We want to find the pressure at which the band gap of AlB2N3 (Cmc2_1) reaches 4.168 eV, within 0.006 eV. To answer this, we run calculations with AM05 in SIESTA. We first relax all structures with r2SCAN and then carry out the calculations on them. We can only run the calculations at 0, 4, 8, 12 and 16 GPa.

We start at 0 GPa and obtain 4.261 eV. I start at one end of the range, and the result is too high. This leaves settings on one side only. With 8 GPa, the value becomes 4.201 eV. From a linear estimate based on the last two runs, we expect the target near 12.4 GPa. We run at 12 GPa, the closest available setting, and obtain 4.168 eV. Since the value is within the tolerance, the search ends.